Finding the strain along [0001] under uniaxial stress at which IrTe6Br3 (R-3c) reaches a target band gap

Here is how I found the strain along [0001] under uniaxial stress at which IrTe6Br3 (R-3c) has a band gap of 0.883 eV, to within 0.008 eV. All runs were done with rev-vdW-DF2 in VASP. I should add that I can only run the calculations at -0.75, 0, +0.75 and +1.5 % and at nothing in between.

To begin with I tried 0 %, which gave 0.940 eV. The value was too high. A single run says nothing about the direction, so the second run went to -0.75 %, where the result was 0.979 eV. On a straight line through the previous two points the target falls at about +1.10 %. Taking the nearest setting, +0.75 %, gave 0.900 eV. Since the last step helped but did not go far enough, I pushed on to +1.5 %, where the result was 0.860 eV. The search ended without a match. The target of 0.883 eV lies between the results for the neighbouring settings +0.75 % and +1.5 %, but neither comes within the tolerance. +0.75 % is the closer one, giving 0.900 eV. Interpolating linearly between the two, the target would be reached at about +1.07 %.